Runs with PBE in VASP are made on 12 crystals of space group I4/mmm, one candidate at a time, to find one with a volume per atom of 26.09 Å³ to within 0.70 Å³. Known values of mean atomic mass for all candidates:

| candidate | mean atomic mass (u) |
|---|---|
| MgCd3Se4 | 84.68 |
| Si2NF2 | 21.63 |
| ZrTi2C3 | 37.17 |
| Sr2NbH4 | 38.88 |
| AlIn2Sb2As | 95.84 |
| Dy2H | 108.67 |
| Zr3S2 | 67.56 |
| Al3Si2F | 26.02 |
| Ga2Cl | 58.30 |
| Zn3S | 57.05 |
| Cu2BiS2 | 80.04 |
| RbAg3 | 102.27 |

The choice is steered by earlier results for crystals of space group I4/mmm, in which mean atomic mass and volume per atom mostly rise together, a higher mean atomic mass going with a larger volume per atom.

The calculation for Ga2Cl, the first candidate, gives 28.80 Å³. As the result is above the target, the next candidate should have a lower mean atomic mass. Sr2NbH4, at 38.88 u, comes out at 17.71 Å³. A straight line through the last two results puts the target at a mean atomic mass of about 53.55 u. Of those left, Zn3S (57.05 u) is nearest, and it gives 18.08 Å³. Left the search there after three runs. On present results and the search rule, the wanted mean atomic mass lies between 57.05 u and 58.30 u, but no candidate left untried comes within those bounds. The nearest miss was Ga2Cl at 28.80 Å³.